# Matching a wanted work function within a set of sheets that contain niobium

Using GPAW with PBE+D3(BJ), we calculate the work function of 10 sheets that contain niobium one at a time, until one reaches 3.78 eV within 0.06 eV.

From earlier calculations, the mean nearest-neighbour distance of each candidate is already known. The values are listed below.

```
candidate          form  mean nearest-neighbour distance (Å)
Nb3Br8         3 layers                                2.621
ScNbSe2S2  single layer                                2.521
NbBiCl         3 layers                                2.695
NbWSe4         2 layers                                2.545
Nb4FeSe8   single layer                                2.500
NbW2S6     single layer                                2.416
NbSnSeS3   single layer                                2.493
NbSnS4         2 layers                                2.475
TaNbO4     single layer                                2.026
NbWSeS3        2 layers                                2.444
```

Among sheets that contain niobium, a larger mean nearest-neighbour distance has mostly gone together with a smaller work function in earlier results. This helps us decide which candidate to try next.

For Nb4FeSe8, the first crystal we calculate, the work function is 5.40 eV. Since the value is too high, the next candidate should have a larger mean nearest-neighbour distance. We take NbBiCl, with 2.695 Å, which gives 3.77 eV. The result lies within the tolerance, which makes this the crystal sought. No further candidates need to be checked.